Our goal is a crystal with a bulk modulus of 48 GPa, within 5 GPa, among 10 crystals of four elements. With PET-OMAD-S in UPET, we calculate one candidate at a time until we find one. Before starting, we gather the volume per atom of each candidate from earlier calculations in the following table.

```
candidate           volume per atom (Å³)
Al2Ga4As3P3 (C2)                   21.45
NaYZnN2 (I4mm)                     14.88
AlIn2Sb2N (I-4m2)                  25.24
Na2HgSI (P4/mmm)                   29.62
TaWSi2Ge2 (C2/m)                   14.63
Al7GaAs4P4 (Pmm2)                  21.60
Ti3VCN (Imm2)                      12.15
Nb3VFe4Sb4 (P-43m)                 16.71
CdPb2TeSe2 (Immm)                  27.75
NaLi2Y3S6 (C2/m)                   20.50
```

Since earlier results for crystals of four elements show that those with a larger volume per atom mostly have a lower bulk modulus, we let the volume per atom guide our choice.

1. As a first candidate we take AlIn2Sb2N, which gives 64 GPa.
2. Since we are above the target, the next candidate should have a larger volume per atom. We choose CdPb2TeSe2, whose volume per atom is 27.75 Å³, and get 51 GPa.

This matches the target of 48 GPa, so the search stops after two runs.